Which of 11 crystals that contain zinc has a band gap of 1.512 eV, give or take 0.200 eV? To answer this, we calculate the band gap of one candidate after another, using HSE06+D3(BJ) in VASP. The crystal structures used here had been relaxed beforehand with PBEsol.

The following table shows the known mean atomic mass of all candidates.

```
candidate           mean atomic mass (u)
ZnAl2O4 (spinel)                   26.19
ZnO (wurtzite)                     40.69
Li4ZnCdCl8 (F-43m)                 34.94
ZnCdTe2 (P-4m2)                   108.25
Zn3As2 (Pn-3m)                     69.20
MgZn5S6 (P3m1)                     45.30
Zn3CdHgTe5 (Cm)                   114.71
MgZnSeS (P3m1)                     50.18
Zn4CdS5 (R3m)                      53.42
MgZn3SeS3 (Cm)                     49.45
Zn5SnS6 (P3m1)                     53.16
```

We can guide the search with a trend seen in earlier results for crystals that contain zinc: where the mean atomic mass is higher, the band gap is mostly smaller.

The first candidate is Li4ZnCdCl8, and the calculation gives 5.519 eV. Since we are above the target, the next candidate should have a higher mean atomic mass. We choose ZnCdTe2, whose mean atomic mass is 108.25 u, and get 1.798 eV. A straight line through the last two results puts the target at a mean atomic mass of about 113.88 u. Nearest remaining: Zn3CdHgTe5 (114.71 u), which gives 1.500 eV. This matches the target of 1.512 eV, so the search stops after three runs.